The aim is to identify, from 11 crystals that contain oxygen, a crystal whose density equals 6.985 g/cm³ with a tolerance of 0.100 g/cm³. Candidates are calculated one after another with PBE in the unnamed code.

The candidates and their known values of the mean atomic mass are given in the following table.

```
candidate      structure  mean atomic mass (u)
Zn2Sn3O5            R-3m                 56.69
GaFe2O4             Imma                 35.06
Ca2ScTaO6         P4/mmm                 40.21
LiInO              P-42m                 45.92
GaInAg2O4          P-6m2                 58.03
CuScO2              R-3m                 35.12
Ge3SnO8             P2/m                 38.72
Ba2ZrTiO6           P4mm                 50.97
TaInO3               R32                 68.75
AuAsO2              R-3m                 75.97
Na12CuAgAu2O8       Amm2                 40.38
```

In the case of crystals that contain oxygen, earlier work shows that a higher mean atomic mass is largely associated with a higher density, and the search is steered accordingly. For the first candidate, Zn2Sn3O5, the calculated density is 6.803 g/cm³. The result is below the target, so GaInAg2O4, with a higher mean atomic mass of 58.03 u, is calculated next and gives 6.939 g/cm³. Agreement with 6.985 g/cm³ is achieved within the tolerance, identifying this crystal as the one sought.